We searched for the pressure that gave RbAgI2 (P-3m1) a maximum zone-centre phonon frequency without LO shift of 127.47 cm⁻¹, within 2.00 cm⁻¹. The calculations used PET-MAD-S 1.6 in UPET. Runs were possible only at 0, 1, 2, 3 and 4 GPa.

The first run was at 4 GPa. It gave 133.34 cm⁻¹. The first run sat at the edge of the available settings, and its value came out too high. That left one side to search. 3 GPa came next and gave 126.71 cm⁻¹. That met the tolerance. The search was over after two runs. An interpolation between the runs placed exactly 127.47 cm⁻¹ at about 3.11 GPa.